The question is which of 10 crystals of space group Fmmm that contain tungsten reaches a density of states near the Fermi level of 1.09 states/eV per atom, with a tolerance of 0.01 states/eV per atom. r2SCAN calculations in VASP test one candidate at a time. Geometries come from a prior relaxation with PBE. The mean atomic mass of each candidate is already known:

```
candidate,mean atomic mass (u)
W4Mo,166.26
Ti2W3,129.45
NbW2,153.53
Ta2W3,182.68
NbW6,170.85
Nb2W3,147.47
TaW2,182.88
AlW6,161.43
W3Mo2,148.68
TaW6,183.43
```

For crystals of space group Fmmm that contain tungsten, earlier results show that the density of states near the Fermi level is mostly lower when the mean atomic mass is higher, so the next candidate is chosen with that in mind. Calculated first, TaW2 gives a density of states near the Fermi level of 0.45 states/eV per atom. That lies below the target. Choosing a lower mean atomic mass leads to Ti2W3, at 129.45 u, which gives 1.09 states/eV per atom. It is therefore the crystal that was sought, and no further candidates need checking.